The electron affinity of sheets that contain tellurium and the search for a specified value

Which of 13 sheets that contain tellurium has an electron affinity of 4.441 eV, to within 0.040 eV? To answer this, candidates are calculated one after another with HSE06 in VASP. The calculations were performed on structures that had been relaxed with r2SCAN beforehand. Values of the band gap from earlier calculations are listed below for all candidates.

| candidate | band gap (eV) |
|---|---|
| BiAs5Te7Se2 | 0.9 |
| Bi2Sb4Te9 | 1.1 |
| TiPt2TeSe4S | 0.7 |
| Bi2Sb4Te3Se6 | 1.1 |
| W2Te3S | 1.5 |
| GaIn3Te4 | 2.0 |
| MnBi2Te4 | 1.3 |
| CdBi2Te4 | 1.3 |
| PbSb2Te4 | 1.1 |
| Mo2TeSe3 | 1.8 |
| ThTe3 | 1.4 |
| HfTeS | 0.6 |
| WTe2 | 1.4 |

Since earlier results for sheets that contain tellurium show a smaller electron affinity mostly where the band gap is larger, the candidates are chosen with this in view.

The first candidate is Mo2TeSe3, with a calculated electron affinity of 3.755 eV.

This is too low, so a crystal with a smaller band gap is taken next. The choice is Bi2Sb4Te9, with a band gap of 1.1 eV, and it gives 4.363 eV.

A straight line through the last two results puts the target at a band gap of about 1.0 eV. Of the remaining candidates, BiAs5Te7Se2 comes closest, at 0.9 eV, and gives 4.415 eV.

This result matches the target within the tolerance, so the crystal is the one being looked for. The search required three runs.